PBE+D3(BJ) calculations in VASP 6.6.1 are used to find the pressure that gives AlB3N4 (Pmm2) a lattice parameter c of 4.6804 Å. A result within 0.0010 Å counts as a match. No setting other than 0, 2, 4 and 8 GPa is open for a run.

The search starts at 4 GPa. The result there is 4.6922 Å. A value that is too high calls for a change of setting. It is known that pressure usually shortens the lattice parameters. This points to 8 GPa. With 8 GPa, the value is 4.6800 Å. That meets the target. The answer is 8 GPa, with 4.6800 Å.